## Effect of share of Al replaced by Ga on the band gap of LiAlO2 (R-3m)

At which share of Al replaced by Ga does the band gap of LiAlO2 (R-3m) reach 5.212 eV, within 0.100 eV? Calculations with PBEsol in VASP answer this question. Runs are restricted to 0, 33.3, 66.7 and 100 %, and no intermediate settings can be computed.

Starting at 0 %, the calculation yields 6.370 eV. Because the opening run already used the outermost setting and came out too high, the search could move in one direction only. The next run used 33.3 %, with the result 5.161 eV. That is close enough to 5.212 eV, so the search stops after two runs.